Which of 16 crystals of two elements has a density of 15.678 g/cm³, within 0.500 g/cm³? To answer this, the density was calculated one candidate at a time using r2SCAN+D3(BJ)-ATM in the unnamed code. The following table gives the mean atomic mass of each candidate, which was known before the search.

| candidate | mean atomic mass (u) |
|---|---|
| CuS (P6_3mc) | 47.80 |
| Sc2N (I4_1/amd) | 34.64 |
| TiO2 (P2_1/c) | 26.62 |
| PdPt2 (I4/mmm) | 165.53 |
| SrSi2 (P6/mmm) | 47.93 |
| CdSe (P4_2/mnm) | 95.69 |
| Al3Pt2 (P-3m1) | 94.22 |
| NaI (rock salt) | 74.95 |
| Rb2Se (antifluorite) | 83.30 |
| Pt2Ge (I4/mmm) | 154.26 |
| WSe2 (P6_3mc) | 113.93 |
| Al2Cu (Cmcm) | 39.17 |
| TiGe2 (Fddd) | 64.38 |
| PtRu2 (Immm) | 132.41 |
| Pt2Si (I4/mmm) | 139.41 |
| CdS (wurtzite) | 72.23 |

Earlier results for crystals of two elements show that those with a higher mean atomic mass mostly also have a higher density, and this trend was used to guide the choice of candidates.

The first candidate is CuS, whose density comes out as 4.659 g/cm³. Because the last result is too low, Pt2Si was taken next, as its mean atomic mass of 139.41 u is higher, and the calculation gives 15.094 g/cm³. From a linear estimate based on the last two results, the target lies at a mean atomic mass of about 144.54 u. I therefore chose Pt2Ge, the nearest remaining candidate with 154.26 u, which gives 15.547 g/cm³. This meets the target of 15.678 g/cm³ within the tolerance, so the search ends with this crystal after three runs.